At which pressure does the Debye temperature of NiSi2 (fluorite) come to 481.6 K, within 2.0 K? We answer this with PBEsol calculations in Quantum ESPRESSO. We can run the calculation at 0, 4, 8, 12 and 16 GPa, and at no other setting.

First run: at 0 GPa, the value is 463.9 K. An extreme setting was tried first. The value there is too low. Only one direction is left open. Setting 8 GPa is run next. It yields 481.7 K. This matches the target of 481.6 K within the tolerance. The search ends after two runs.